We have 13 crystals that contain cobalt to choose from. We want one with a maximum lasting d-shell moment of 0.97 μB, give or take 0.08 μB. Each candidate is calculated in turn with PBEsol+DMFT in w2dynamics 1.1.5 on the bands of Quantum ESPRESSO 7.5. The geometry of each crystal was relaxed earlier, using r2SCAN. DMFT describes the paramagnet at 600 K. The table below lists the maximum instantaneous d-shell moment for every candidate, taken from earlier calculations.

```
candidate   structure  max. instantaneous moment of a d shell (μB)
CdCo2Si        P4/mmm                                          1.3
Al3CoNiRu        P3m1                                          1.3
TaAlCo2       Heusler                                          1.5
Ga2Co3Sn2        Immm                                          1.4
Al5CoPd3         Imm2                                          1.4
Ca2Co2O5       P4/mmm                                          2.3
CoNi2RuSi8       R-3m                                          1.3
Mn2Co4PbSb     P4/mmm                                          3.8
AlGaCo2        P4/mmm                                          1.3
CoSiGe         P4/nmm                                          1.3
VAlCo2         P4/mmm                                          1.9
Al2CoCu          Cmme                                          1.3
NbCo2Ag       Heusler                                          1.8
```

Among crystals that contain cobalt, a larger maximum instantaneous d-shell moment mostly goes with a larger maximum lasting d-shell moment, according to earlier results. That helps us pick the next candidate.

The first candidate is TaAlCo2. Its maximum lasting d-shell moment comes out as 0.49 μB. This is too low, so we go to a crystal with a larger maximum instantaneous d-shell moment. That is VAlCo2, with 1.9 μB. Its result is 0.60 μB. We are below the target. So we look for a larger maximum instantaneous d-shell moment. Ca2Co2O5, at 2.3 μB, gives 1.98 μB. So far the results point to a window. The wanted crystal should have its maximum instantaneous d-shell moment between 1.9 μB and 2.3 μB. That follows from the data and from the rule we searched by. But no untried candidate sits in that window, so the search closes empty. Closest so far: VAlCo2, with 0.60 μB.